Which of 9 crystals that contain indium has an elastic constant C44 of 8.74 GPa, within 2.00 GPa? The elastic constant C44 is calculated with PBEsol in VASP, one candidate at a time.

Previous calculations provide the formation energy of each candidate. They are listed in the table below.

```
candidate,structure,formation energy (eV/atom)
MgAlInO4,R3m,-2.5014
In2Pt,antifluorite,-0.4814
InAuSb2,P-4m2,0.0844
In2HgS4,I-4,-0.4638
Al3In2P5,R3m,-0.4018
NbInPt,half-Heusler,-0.4250
Ga2InBi2As,I-4m2,0.0085
Li2InAg,F-43m,-0.3099
ZnGaInTe4,I-4,-0.3226
```

Within crystals that contain indium, the elastic constant C44 has mostly been lower where the formation energy is higher, according to earlier results. This rule, limited to crystals that contain indium, steers the choice of candidates. First calculated is Li2InAg, and the result is 41.33 GPa. Since the result lies above the target, we turn to a crystal with a higher formation energy. This is InAuSb2, at 0.0844 eV/atom, and it gives 7.55 GPa. This crystal is the one that was looked for, so the search ends here.